Candidates from a set of 13 crystals of space group R3m are calculated one at a time with PET-OMat-S+D3(BJ) in UPET 0.3.1, until one shows a minimum optical phonon frequency of 43.1 cm⁻¹ within 3.0 cm⁻¹.

Earlier calculations report the volume per atom of all candidates, and the table below summarises these values.

```
candidate    volume per atom (Å³)
Ga7Sb3As4                  25.436
BiSb3S6                    24.254
Rb4CdAsP                   40.707
Y2O3                       15.115
AlGa4As3P2                 21.785
Ti2BrN2Cl                  15.295
Mg2PBr                     26.431
Zr2BrN2Cl                  17.836
Al4GaP5                    20.242
Hf2BrN2Cl                  17.522
Al2O3                       9.136
ScSb3Te4Se2                29.205
TaBiC2                     18.266
```

Earlier results for crystals of space group R3m show that those with a larger volume per atom mostly have a lower minimum optical phonon frequency, and this trend guides the choice among the candidates.

The search begins with BiSb3S6, which yields 21.3 cm⁻¹. Being below the target, this points to a crystal with a smaller volume per atom, and AlGa4As3P2, at 21.785 Å³, yields 44.3 cm⁻¹. This crystal is the one sought, and the search ends.